You wanted to know what share of Tl replaced by Cs brings the mean nearest-neighbour distance of Tl2SnCl6 (Fm-3m) to 2.6881 Å, give or take 0.0020 Å. I ran r2SCAN calculations in the unnamed plane-wave code to find out. The set-up only allows runs at 0, 25, 50, 75 and 100 %, so I can't check any intermediate values.

A first calculation at 100 % came out at 2.7335 Å. The first run used a setting at one end of the range, and its result was too high. That leaves only the settings on one side, so I tried 50 % next, which gave 2.7116 Å.

The change was in the right direction, only too small. The next run, further on at 0 %, gave 2.6884 Å. That falls within the tolerance, so no further runs were needed.